It is to be determined at which pressure the shortest interatomic distance of PdGe (rock salt) reaches 2.583 Å, within 0.009 Å. This is answered by calculations with PBE in the unnamed plane-wave code. Only the settings -2, -1, 0, 3, 7, 15, 30, 50, 75 and 100 GPa are available for runs.

The initial setting is 0 GPa, for which the calculation gives 2.607 Å. Because pressure usually brings the atoms closer together and the current value is too high, 15 GPa is chosen for the next run. It yields 2.517 Å. From a linear estimate based on the last two results, the target is expected near 4.0 GPa. The closest setting that can be used is 3 GPa, where 2.584 Å is obtained. With this result inside the tolerance, the search is complete after three runs.